Screening crystals that contain gallium for a target effective electron mass

Which of 13 crystals that contain gallium has an effective electron mass of 0.374 mₑ, within 0.010 mₑ? We calculate the effective electron mass one candidate at a time with PBE in VASP.

Previous calculations provide the following values of band gap for the candidates:

| candidate | structure | band gap (eV) |
|---|---|---|
| GaAlSb2 | Pmn2_1 | 0.4 |
| Al6GaBAs8 | P-42m | 0.7 |
| GaB4P5 | Cm | 0.5 |
| Ga7As2P5 | R3m | 1.0 |
| Al3GaIn2As6 | Cm | 0.5 |
| Ga6As5P | Cm | 0.4 |
| Al2Ga2InAsP4 | Cm | 1.5 |
| Al5Ga3As7P | Cm | 1.2 |
| Mg2Al2GaInO8 | Pm | 2.6 |
| ScAl2GaO6 | Cm | 3.4 |
| CrGaO3 | R3c | 1.5 |
| GaB2P3 | I-4m2 | 0.5 |
| Al2Ga5N7 | R-3m | 1.0 |

For crystals that contain gallium, a larger effective electron mass has mostly been found together with a larger band gap, and the selection relies on this. For Al6GaBAs8, the first candidate, the effective electron mass comes out as 0.171 mₑ. To raise the result, the search moves to a larger band gap with Al2Ga5N7 (1.0 eV), which gives 0.284 mₑ. A straight line through the last two results puts the target at a band gap of about 1.2 eV. Of the remaining candidates, Al5Ga3As7P comes nearest (1.2 eV) and gives 0.083 mₑ. The rule of thumb fails for Al5Ga3As7P, whose result moved away from the target. The band gap alone does not decide the outcome. Since the value lies below the target, we choose Al2Ga2InAsP4, a crystal with a larger band gap (1.5 eV). It returns 0.115 mₑ. Since the value lies below the target, we choose Mg2Al2GaInO8, a crystal with a larger band gap (2.6 eV). It returns 0.303 mₑ. Too low: the next candidate needs a larger band gap. ScAl2GaO6, at 3.4 eV, yields 0.369 mₑ. After six runs, this crystal is identified as the one sought.